This search runs through 12 sheets that contain chlorine, one calculation at a time, until one has an ionisation energy of 9.46 eV, within 0.09 eV. All calculations use PBE0@PBE in GPAW 26.7.0. These calculations start from structures that had already been relaxed, using PBE+D3(BJ) rather than the method applied here.

Earlier calculations already provide the band gap of each candidate, as listed below.

```
candidate,form,band gap (eV)
MgCdCl4,2 layers,6.3
GaTeCl,3 layers,3.6
CdCl2,3 layers,5.7
AlCl3,5 layers,7.4
MgCl2,3 layers,7.9
MgZnCl4,single layer,6.9
ZnCdCl4,3 layers,6.0
LiBiCl4,single layer,4.6
NbS2Cl2,single layer,3.3
CdBiClO2,2 layers,4.8
LiBiBr2Cl2,2 layers,4.4
HfNCl,2 layers,4.0
```

In earlier results for sheets that contain chlorine, the band gap and the ionisation energy have mostly risen together, so that a larger band gap meant a higher ionisation energy. The search follows this trend.

The calculation for AlCl3, the first candidate, gives 9.15 eV.

Too low, so we move to a larger band gap. The choice is MgCl2, whose band gap is 7.9 eV, and its result is 9.48 eV.

This is close enough to the target of 9.46 eV, so this crystal is the one the search was looking for, found after two runs.